Using PBE in CP2K 2026.2, we look for the strain along [001] under uniaxial stress that brings the volume per atom of GeSnO4 (Cmmm) to 11.44 Å³, with a tolerance of 0.01 Å³. The available settings are limited to 0, +1, +2 and +3 %.

We start at +3 % and get 11.48 Å³. Our current value is too high, and stretching a crystal usually gives it more volume. The search therefore moves to +1 %, which gives 11.41 Å³. Drawing a straight line through the last two results, we expect the target near +1.9 %. We take the closest available setting, +2 %, and get 11.44 Å³. This is close enough to the target, and no further runs are needed.